**Share of Sn replaced by Ge as a control on the band gap of SnO (P4/nmm)**

At which share of Sn replaced by Ge does the band gap of SnO (P4/nmm) reach 0.75 eV, within 0.02 eV? I answer this question with calculations using r2SCAN+rVV10 in the unnamed plane-wave code. Calculations are available only at the following settings: 0, 25, 50, 75 and 100 %.

The run at 25 %, with which I began, gives 0.32 eV.

Being below the target, this result calls for a second run to establish the direction. At 50 % I obtain 0.70 eV.

The direction was right, the distance too small. Going on to 75 %, I find 0.81 eV.

No setting meets the tolerance. The target of 0.75 eV lies between the results for 50 % and 75 %, two neighbouring settings, but neither comes close enough. The nearer of the two is 50 %, with 0.70 eV, and a straight line between the two results reaches the target at about 61 %.